Searching among crystals of space group Pm for a given minimum optical phonon frequency

Which of 10 crystals of space group Pm has a minimum optical phonon frequency of 141.3 cm⁻¹, within 4.0 cm⁻¹? The minimum optical phonon frequency is calculated with PET-OMat-S in UPET, one candidate at a time.

The bulk modulus of the candidates, taken from earlier calculations, is listed below.

```json
[
  {"candidate": "Co3PtGe4", "bulk modulus (GPa)": 150},
  {"candidate": "GaB3Sb2AsP", "bulk modulus (GPa)": 92},
  {"candidate": "Ta2WCN2", "bulk modulus (GPa)": 311},
  {"candidate": "NiIr3Si2Ge2", "bulk modulus (GPa)": 173},
  {"candidate": "CdHg5Te6", "bulk modulus (GPa)": 34},
  {"candidate": "Ti3MoSi3Ge", "bulk modulus (GPa)": 148},
  {"candidate": "Ni3Pt3SiGe2", "bulk modulus (GPa)": 174},
  {"candidate": "AlGa5N6", "bulk modulus (GPa)": 170},
  {"candidate": "Cs3KAg2Sb2", "bulk modulus (GPa)": 13},
  {"candidate": "Ti4Nb4Si5Ge3", "bulk modulus (GPa)": 132}
]
```

Among crystals of space group Pm, a higher bulk modulus mostly goes with a higher minimum optical phonon frequency, according to earlier results. The search uses this. Calculated first, Ni3Pt3SiGe2 gives 66.8 cm⁻¹. The value is too low, so Ta2WCN2 is tried next for its higher bulk modulus of 311 GPa. It gives 141.2 cm⁻¹. That meets the target of 141.3 cm⁻¹, and the search stops after two runs.